I search for the strain along [001] under uniaxial stress at which the transverse strain of Ta2Nb4AsP5 (Cm) comes to -0.19 %, accepting a deviation of 0.04 %. Each run is a PBE calculation in GPAW. Runs are only possible at -1, -0.5, +0.5 and +1 %.

At -1 % I obtain 0.37 %.

With the value too high, I use the fact that a crystal that is stretched in one direction usually shrinks across it and pick -0.5 % next. This gives 0.18 %.

The straight line through the last two runs crosses the target at about +0.47 %. I therefore calculate at +0.5 %, the nearest setting, which yields -0.19 %.

I am now within the tolerance of the target and stop after three runs.

The following table gathers the runs in sequence, from the first to the last.

\begin{tabular}{lr}
\hline
strain (\%) & transverse strain (\%) \\
\hline
-1 & 0.37 \\
-0.5 & 0.18 \\
0.5 & -0.19 \\
\hline
\end{tabular}